At what biaxial strain in the (0001) plane does Hg2SeS (P3m1) reach an in-plane stress of 1.9 GPa, to within 0.2 GPa? Calculations with PBEsol in GPAW 26.7.0 can settle this. Only the following settings are available for the runs: -2.4, -1.2, +1.2 and +2.4 %.

Starting at -2.4 %, the run gives -2.0 GPa. The value so far is too low. Since more stretching needs more tensile stress, the next setting to try is +1.2 %, and that gives 1.0 GPa. Drawing a straight line through the last two points puts the target near +2.3 %. The closest setting I can use is +2.4 %, and it gives 2.0 GPa. That is within the tolerance, so the search stops here.